# Ionisation energy of AlSb (zinc blende) as a function of thickness of a film with (110) faces

The aim is to find the thickness of a film with (110) faces at which the ionisation energy of AlSb (zinc blende) reaches 5.32 eV, within 0.01 eV. This is determined from HSE06 calculations in VASP. The crystal structures were relaxed with r2SCAN before these calculations. The available settings are limited to 6.5, 8.7, 10.9 and 13.1 Å.

The first run, at 10.9 Å, gives 5.29 eV. A second run at 6.5 Å is needed to establish the direction, since the first value is too low. It gives 5.36 eV. Since the results at 6.5 Å and 10.9 Å bracket the target, 8.7 Å is chosen next and gives 5.32 eV. The value falls inside the tolerance, which ends the search.

The following table gives every run described above, in chronological order.

\begin{tabular}{lr}
\hline
thickness (Å) & ionisation energy (eV) \\
\hline
10.9 & 5.29 \\
6.5 & 5.36 \\
8.7 & 5.32 \\
\hline
\end{tabular}